### Search over pressure for a target density in SrPbAsI (Pmm2)

Sought here is the pressure that gives SrPbAsI (Pmm2) a density of 4.695 g/cm³ within 0.020 g/cm³. The values come from PET-OMAD-S in UPET 0.3.1. At settings other than 0, 0.5, 1, 1.5 and 2 GPa, no runs can be done.

First run: 0 GPa, giving 4.554 g/cm³.

Next is 0.5 GPa, chosen because pressure raises the density and the value so far is too low. It gives 4.694 g/cm³. The target of 4.695 g/cm³ is met within the tolerance, and the search is complete after two runs.